Effect of pressure on the minimum direct gap of MoTeS (R3m)

At what pressure does the minimum direct gap of MoTeS (R3m) come to 2.117 eV, within 0.007 eV? Calculations with HSE06@PBE in GPAW answer this. Before these calculations, the structures were relaxed with PBE+D3(BJ). Values exist only at 0, 1, 2 and 4 GPa, with no intermediate settings.

The search starts at 0 GPa, with 1.988 eV. A value below the target at the outermost setting leaves settings on one side only. The next, 1 GPa, yields 2.022 eV.

By a straight line through the two latest runs, the target lies at about 3.8 GPa, so 4 GPa is next, giving 2.119 eV. This is within the tolerance of the target, and the search ends.